Candidates for a given surface energy from films that contain indium

The question is which of 13 films that contain indium has a surface energy of 0.53 J/m², within 0.02 J/m². The surface energy is calculated one candidate at a time with PET-MAD-S 1.6 in UPET. For each candidate, the mean nearest-neighbour distance is already available from earlier calculations. These values are collected in the following table.

\begin{tabular}{lrrr}
\hline
candidate & crystal structure & film & mean nearest-neighbour distance (Å) \\
\hline
AlInPt(110) & half-Heusler & 11.0 Å & 2.60 \\
InAlSb2(11-20) & R3m & 11.4 Å & 2.69 \\
In2SbAs(11-20) & R3m & 6.7 Å & 2.68 \\
Na3In2CoO6(010) & C2/m & 4.7 Å & 2.07 \\
YSc2InN4(100) & I-4m2 & 9.2 Å & 2.22 \\
In3AsP2(100) & I4/mmm & 5.9 Å & 2.73 \\
In4AuIr(11-20) & R-3m & 9.2 Å & 2.70 \\
AlInAsP(11-20) & P3m1 & 6.2 Å & 2.42 \\
Al4InAs3P2(11-20) & R3m & 6.0 Å & 2.40 \\
GaIn2AsP2(010) & Cc & 18.5 Å & 2.44 \\
InP(110) & zinc blende & 6.3 Å & 2.53 \\
AlIn4P5(11-20) & R3m & 6.1 Å & 2.47 \\
InAuSn(110) & I4mm & 4.7 Å & 2.92 \\
\hline
\end{tabular}

For films that contain indium, earlier results link the mean nearest-neighbour distance and the surface energy. Where the mean nearest-neighbour distance is larger, the surface energy is mostly lower. This guides the selection. The calculation for Al4InAs3P2(11-20) comes first. It yields 0.84 J/m². The result exceeds the target. So we choose In2SbAs(11-20), whose mean nearest-neighbour distance is larger at 2.68 Å. Its result is 0.53 J/m². The tolerance is met by this crystal. The search took two runs in total.